# Searching crystals that contain aluminium for a target band gap

Here the question is which of 10 crystals that contain aluminium gives a band gap of 3.01 eV. A deviation of 0.10 eV is allowed. The band gap is calculated candidate by candidate, using PBEsol in PySCF. The crystal structures were relaxed beforehand with HSE06. The mean atomic mass is already available for all candidates. The table gives it.

```json
[
  {"candidate": "YAlIn2N4", "structure": "Cmmm", "mean atomic mass (u)": 50.2},
  {"candidate": "BaAlGaO4", "structure": "P6_3", "mean atomic mass (u)": 42.6},
  {"candidate": "Al2GaAg3S6", "structure": "P31m", "mean atomic mass (u)": 53.3},
  {"candidate": "BaAl2O4", "structure": "P6_322", "mean atomic mass (u)": 36.5},
  {"candidate": "AlGaIn2N4", "structure": "Cmmm", "mean atomic mass (u)": 47.8},
  {"candidate": "AlGa2Ag3S6", "structure": "P31m", "mean atomic mass (u)": 56.9},
  {"candidate": "AlGaAsP", "structure": "Pmm2", "mean atomic mass (u)": 50.7},
  {"candidate": "LaLuAl2O6", "structure": "P4/mmm", "mean atomic mass (u)": 46.4},
  {"candidate": "AlAgS2", "structure": "P3m1", "mean atomic mass (u)": 49.7},
  {"candidate": "AlAuS2", "structure": "P3m1", "mean atomic mass (u)": 72.0}
]
```

Earlier results cover crystals that contain aluminium. In them, the band gap is mostly smaller where the mean atomic mass is higher. This helps decide which candidate to try.

The first calculation is for AlAuS2. It gives a band gap of 0.99 eV.

The value falls short. So the search moves to a lower mean atomic mass. Next is AlGa2Ag3S6, with 56.9 u. It yields 0.92 eV.

Against the rule of thumb, AlGa2Ag3S6 moved the result away from the target. The mean atomic mass is not the only factor. The search continues. To raise the result, the search moves to a lower mean atomic mass: BaAlGaO4, with 42.6 u, gives 3.51 eV.

Draw a straight line through the last two results. It reaches the target near a mean atomic mass of 45.4 u. The closest remaining candidate is LaLuAl2O6, with 46.4 u. Its result is 3.02 eV.

This crystal meets the target of 3.01 eV. The search is complete.